Tuning the density of MgRh6P4 (P-6m2) by biaxial strain in the (0001) plane

At which biaxial strain in the (0001) plane does the density of MgRh6P4 (P-6m2) reach 8.480 g/cm³, within 0.009 g/cm³? PBEsol calculations in VASP are used to find out. Runs are restricted to -1, 0, +1 and +2 %, with no intermediate settings possible.

The first run, at 0 %, gives 8.543 g/cm³. The search moves to +2 %, because the value is too high and stretching a crystal usually lowers its density. The result there is 8.422 g/cm³.

A straight line through the last two runs reaches the target at about +1.0 %. The nearest available setting is +1 %, which gives 8.479 g/cm³. The search ends at +1 %, which gives 8.479 g/cm³ and so meets the target.